This search looked among 11 crystals that contain beryllium for one with a density of 4.8 g/cm³, within 0.1 g/cm³. Candidates were calculated one after another using PBE in VASP.

The mean atomic mass of every candidate was already known and is listed below.

| candidate | structure | mean atomic mass (u) |
|---|---|---|
| Sr2Be2Te3 | R-3m | 82.29 |
| Be2TeI | P-6m2 | 68.13 |
| Zn2BeSe3 | Cm | 62.78 |
| Be2CdSe3 | P-3m1 | 61.22 |
| Be2B3 | Cmmm | 10.09 |
| Be3Te | R3m | 38.66 |
| MgBe2Te3 | P4mm | 70.85 |
| BeOs | rock salt | 99.62 |
| BeB12 | Fm-3m | 10.67 |
| CsBe6C3 | Cmmm | 22.30 |
| HfBe2Si2 | P-3m1 | 50.54 |

Among crystals that contain beryllium, a higher mean atomic mass mostly went with a higher density in earlier results, and the search made use of this. The first candidate was Be2TeI, with a density of 5.4 g/cm³. The value exceeded the target, so the search moved to a lower mean atomic mass, taking Zn2BeSe3 (62.78 u). It gave 4.9 g/cm³. The search ended here, since this crystal was the one being looked for.